The lattice parameter c of HfTaC2 (R-3m) depends on the share of C replaced by N. Which share of C replaced by N gives 15.78 Å, within 0.01 Å? MACE-MPA-0 calculations in MACE are used to find out. Runs are available only at 0, 7.14, 12.5 and 25 %.

The search starts at 7.14 %. The result is 15.81 Å. The value is above the target. With one run the direction is not known, so the second run is at 12.5 %. Result: 15.79 Å. That is close enough to 15.78 Å. Search done after two runs.